**The hunt through crystals that contain caesium for a given formation energy**

The search covers 11 crystals that contain caesium, looking for one with a formation energy of −1.2994 eV/atom, within 0.0600 eV/atom. Each candidate is calculated separately with PBE in CP2K 2026.2. The following table lists the volume per atom of the candidates, known from earlier calculations.

```
candidate            volume per atom (Å³)
Cs2Cd3P2Se (P6/mmm)                  56.0
Cs2BrCl (P4mm)                       40.7
CsLaZnTe3 (Cmcm)                     40.8
Cs2Ge2I3Br3 (Pmmm)                   40.0
Cs2PtBr3Cl3 (R3m)                    35.8
CsGaTc2O6 (P4/mmm)                   13.7
Cs2AgBiCl6 (Fm-3m)                   33.2
Cs2SnPbI6 (P4/mmm)                   52.2
CsBiTeSe (Pmm2)                      52.1
CsTlPb2F6 (R3)                       22.9
CsTeSeO6 (Imma)                      15.6
```

Among crystals that contain caesium, a larger volume per atom has mostly gone with a higher formation energy in earlier results, and the search uses this to pick candidates. For Cs2AgBiCl6, the first candidate, the result is −1.4080 eV/atom. The value falls short, which calls for a larger volume per atom. Next comes Cs2PtBr3Cl3, with 35.8 Å³, and it yields −1.2768 eV/atom. This is the crystal the search was looking for, found after two runs.